## Finding the strain along [100] under uniaxial stress that gives Mn2Cu2SbAs (P2_1/m) its wanted mean nearest-neighbour distance

For Mn2Cu2SbAs (P2_1/m), we search for the strain along [100] under uniaxial stress that yields a mean nearest-neighbour distance of 2.5399 Å within 0.0010 Å, running PBE calculations in GPAW. Only the settings -4.5, -3, -1.5 and 0 % enter the calculations, so the answer must come from among them.

The search starts at 0 %, where the result is 2.5560 Å. The search now has a value that is too high. Because stretching a crystal usually moves its atoms apart, it turns to -1.5 %, and this run produces 2.5511 Å. A straight line through the last two runs reaches the target at about -4.9 %. The nearest available setting is -4.5 %, and it gives 2.5290 Å. From the last two runs, a linear estimate gives about -3.0 %. The nearest setting we can use is -3 %, which yields 2.5400 Å. The value now falls within the tolerance, which ends the search after four runs.